Finding the share of Se replaced by S that gives GaSe (single layer) its desired lattice parameter a

At which share of Se replaced by S does the lattice parameter a of GaSe (single layer) reach 3.6848 Å, within 0.0090 Å? Calculations with PET-OMat-S in UPET are used to answer this question. Within this study, a crystal can be computed at 0, 16.7, 66.7, 83.3 and 100 % only.

The search begins at 16.7 %, where the result is 3.7816 Å. The value exceeds the target. Since one point alone gives no direction, a further run follows at 0 %, yielding 3.8107 Å.

A linear estimate from the two most recent results points to roughly 72 %. The closest setting that can be used is 66.7 %, and it yields 3.6871 Å. That is close enough to the target of 3.6848 Å, so the search stops after three runs.